### Band gap of In2TeSe (single layer) as a function of share of Se replaced by S

This entry determines the share of Se replaced by S at which In2TeSe (single layer) attains a band gap of 2.691 eV, within a tolerance of 0.004 eV. The calculations use PBE0@PBE and were run in GPAW 26.7.0. Structural relaxation preceded these calculations and was carried out with r2SCAN. It should be understood that results can be obtained solely at 0, 33.3, 66.7 and 100 %.

Starting at 100 %, one obtains 2.739 eV. The first run used a setting at one end of the available range, and its result was too high. Only settings on one side therefore remain, and the next run uses 33.3 %, which gives 2.693 eV. This value lies within the tolerance, so no further runs are needed.